Searching bismuth-doped crystals that contain germanium for a given substitution energy

Which of these 11 bismuth-doped crystals that contain germanium has a substitution energy of 2.5 eV, within 0.1 eV? We'll check them one by one, using PBEsol in GPAW. First, the change in volume per atom of each candidate. These come from earlier calculations.

<table>
<tr><th>candidate</th><th>crystal structure</th><th>defect</th><th>change in volume (%)</th></tr>
<tr><td>Ge4SnTe4Se</td><td>Cm</td><td>Bi-doped, cell of 30 atoms</td><td>-0.68</td></tr>
<tr><td>Si2Ge3C</td><td>Cm</td><td>Bi-doped, cell of 36 atoms</td><td>2.13</td></tr>
<tr><td>Ge2TeSe</td><td>R3m</td><td>Bi-doped, cell of 32 atoms</td><td>-0.55</td></tr>
<tr><td>Si4Ge3Sn</td><td>P3m1</td><td>Bi-doped, cell of 32 atoms</td><td>0.92</td></tr>
<tr><td>SiGe</td><td>R3m</td><td>Bi-doped, cell of 30 atoms</td><td>2.40</td></tr>
<tr><td>WGe2</td><td>I4/mmm</td><td>Bi-doped, cell of 27 atoms</td><td>2.83</td></tr>
<tr><td>Si2GeSn</td><td>R3m</td><td>Bi-doped, cell of 28 atoms</td><td>0.70</td></tr>
<tr><td>Ba2GeTe2Se2</td><td>P2_1/m</td><td>Bi-doped, cell of 28 atoms</td><td>0.27</td></tr>
<tr><td>ScTaGe2Te2</td><td>P4mm</td><td>Bi-doped, cell of 24 atoms</td><td>2.87</td></tr>
<tr><td>Si5Ge2C3</td><td>Cm</td><td>Bi-doped, cell of 30 atoms</td><td>3.19</td></tr>
<tr><td>SnGeSiC</td><td>R3m</td><td>Bi-doped, cell of 28 atoms</td><td>1.86</td></tr>
</table>

Earlier results on bismuth-doped crystals that contain germanium tell us something. Changes in volume per atom and substitution energies mostly rise together there. A larger change in volume per atom points to a higher substitution energy. That guides the search. We start with Bi-doped Ba2GeTe2Se2. Its substitution energy comes out at 1.6 eV. Below target. Next is Bi-doped WGe2, whose change in volume per atom is larger, at 2.83 %. We get 2.5 eV. That matches 2.5 eV. This is the one. It took two runs.